# Finding the pressure that gives Ag (P6_3/mmc) a set lattice parameter a

The task: find the pressure that gives Ag (P6_3/mmc) a lattice parameter a of 2.8531 Å, within 0.0030 Å. We calculate with PBE+rVV10L in VASP 6.6.1. We can run the calculation only at 0, 2.5, 5 and 7.5 GPa.

The search starts at 0 GPa, with a result of 2.9169 Å. Physics points the way here: pressure usually shortens the lattice parameters. With the value too high, we pick 5 GPa. The result is 2.8735 Å. The last two runs give a linear estimate of about 7.4 GPa. We choose 7.5 GPa, the closest setting, and find 2.8551 Å. The result is within the tolerance, so no further run is needed.